## Picking out one of the films with (110) faces that contain ruthenium by its work function

The search covers 13 films with (110) faces that contain ruthenium, looking for a work function of 4.104 eV within 0.040 eV, and each candidate is calculated individually with PBE in Quantum ESPRESSO 7.5.

From earlier calculations, the mean nearest-neighbour distance of each candidate is already known:

| candidate | crystal structure | film | mean nearest-neighbour distance (Å) |
|---|---|---|---|
| Hf2NiRu(110) | P4/mmm | 4.5 Å | 2.5670 |
| TiAlRu2(110) | – | 9 Å, Al at the surface | 2.5735 |
| IrRu(110) | P4/mmm | 3.8 Å | 2.5642 |
| RuSi(110) | CsCl type | 6.2 Å | 2.5046 |
| TaAlRu2(110) | P4/mmm | 6.6 Å | 2.6123 |
| Ta2RuRe(110) | Heusler | 4.5 Å | 2.6065 |
| ScRu(110) | CsCl type | 18.2 Å | 2.7462 |
| TiNbRu2(110) | – | 9 Å, Nb at the surface | 2.6156 |
| NbAlRu2(110) | P4/mmm | 8.8 Å | 2.6044 |
| TiRu(110) | CsCl type | 13.1 Å | 2.6161 |
| NiCuIrRu(110) | Pmm2 | 8.7 Å | 2.5487 |
| Fe2NiRu(110) | P4/mmm | 4.2 Å | 2.4419 |
| FeRu2Si(110) | Heusler | 8.3 Å | 2.5074 |

Earlier results for films with (110) faces that contain ruthenium show that those with a larger mean nearest-neighbour distance mostly have a smaller work function, which helps guide the choice of the next candidate. Starting with TaAlRu2(110), the calculation gives 4.661 eV. Being too high, this calls for a candidate with a mean nearest-neighbour distance that is larger. TiRu(110), at 2.6161 Å, gives 4.417 eV. The result is too high, so a crystal whose mean nearest-neighbour distance is larger comes next. That is ScRu(110) (2.7462 Å), which gives 4.088 eV. Since this meets the target value 4.104 eV, the search is finished.